## Looking through crystals of space group I4/mcm for the right volume per atom

Among 10 crystals of space group I4/mcm, we looked for a crystal whose volume per atom came to 11.54 Å³, to within 0.60 Å³, running PBE in VASP 6.6.1 for one candidate at a time. This was the mean atomic mass we already knew for each candidate:

| candidate | mean atomic mass (u) |
|---|---|
| Si2C | 22.7 |
| Sb2O | 86.5 |
| CsScCl3 | 56.8 |
| GeBiH3 | 56.9 |
| Tl2B | 139.9 |
| As2S | 60.6 |
| Al2H | 18.3 |
| SrTiO3 | 36.7 |
| NaSb2 | 88.8 |
| Be2Pt | 71.0 |

We relied on a trend from earlier results for crystals of space group I4/mcm: a higher mean atomic mass mostly came with a larger volume per atom. First up was Be2Pt. Its volume per atom was 13.20 Å³. To bring the value down, the next pick had a lower mean atomic mass. It was As2S, whose mean atomic mass was 60.6 u, and the result was 19.81 Å³. As2S broke the rule of thumb and moved away from the target, so more than mean atomic mass was at play. The search went on. With the result above the target, we chose Al2H, which had a lower mean atomic mass at 18.3 u, and got 12.01 Å³. That matched the target of 11.54 Å³, and the search ended after three runs.